Searching crystals that contain aluminium for a given formation energy

Among 10 crystals that contain aluminium, we seek a formation energy of -0.409 eV/atom, within 0.070 eV/atom. Each trial is one PBE+U calculation in VASP.

Start from volume per atom, known for each candidate from earlier calculations.

| candidate | structure | volume per atom (Å³) |
|---|---|---|
| GdAl8Cd2Ir2 | Cmcm | 17.2 |
| Gd6Al16Ir7 | Fm-3m | 17.6 |
| Al2FeSbO6 | R3 | 10.7 |
| EuAl4Ga2Pt6 | Immm | 16.9 |
| Gd3Al2Pt4Ge2 | Cmcm | 20.4 |
| Al2Fe2As2O9 | Pbam | 12.8 |
| Gd5Al2Ni2 | Pbam | 23.6 |
| Mn3Al2Ge4O14 | P321 | 11.6 |
| Eu2Er4Al2Si7 | C2/m | 20.7 |
| Gd2ErAl9Ni6 | P6/mmm | 16.0 |

Earlier results for crystals that contain aluminium show volume per atom and formation energy mostly rising together: a larger volume per atom, a higher formation energy. The next candidate is chosen accordingly.

1. The first candidate is Eu2Er4Al2Si7, with a formation energy of -0.556 eV/atom.
2. This is too low, so a crystal with a larger volume per atom comes next: Gd5Al2Ni2, with a volume per atom of 23.6 Å³. It gives -0.364 eV/atom.

This is the one looked for. It agrees with -0.409 eV/atom within the tolerance.